I have 13 crystals of three elements to choose from and want one with an isotopically pure lattice thermal conductivity at 300 K of 25.00 W/(m K), within 2.00 W/(m K). The isotopically pure lattice thermal conductivity at 300 K is calculated with PBEsol in VASP 6.6.1, candidate by candidate.

I start from the Debye temperature of each candidate, known from earlier calculations:

\begin{tabular}{lr}
\hline
candidate & elastic Debye temperature (K) \\
\hline
KLaTe2 (R-3m) & 177 \\
Al3PN2 (Cmc2\_1) & 727 \\
ZnCd2Te3 (I-4m2) & 178 \\
InPO4 (I4\_1/amd) & 514 \\
Ga3AlAs4 (P-43m) & 342 \\
Al4AsP3 (R3m) & 484 \\
LuCuS2 (P3m1) & 302 \\
HfPdSi (half-Heusler) & 330 \\
Na4SeS (Pmmn) & 307 \\
LiMgSb (P6\_3mc) & 250 \\
Al2GaN3 (P-3m1) & 966 \\
ZrHf3O8 (P2/m) & 503 \\
InCuO2 (P6\_3/mmc) & 336 \\
\hline
\end{tabular}

Within crystals of three elements, the earlier data show that a higher Debye temperature usually means a higher isotopically pure lattice thermal conductivity at 300 K. This guides which crystal I look at next. I start with Al4AsP3, whose isotopically pure lattice thermal conductivity at 300 K comes out as 44.22 W/(m K). To bring the value down, I go to a crystal with a lower Debye temperature: LuCuS2 (302 K). It gives 7.01 W/(m K). From the last two results, a straight line suggests a Debye temperature near 390 K. I take Ga3AlAs4, the nearest of those left at 342 K, and obtain 29.83 W/(m K). The result lies above the target. Next I take Na4SeS, with a lower Debye temperature of 307 K, and obtain 2.93 W/(m K). To bring the value up, I go to a crystal with a higher Debye temperature: InCuO2 (336 K). It gives 26.24 W/(m K). This candidate is the one I wanted, found after five runs.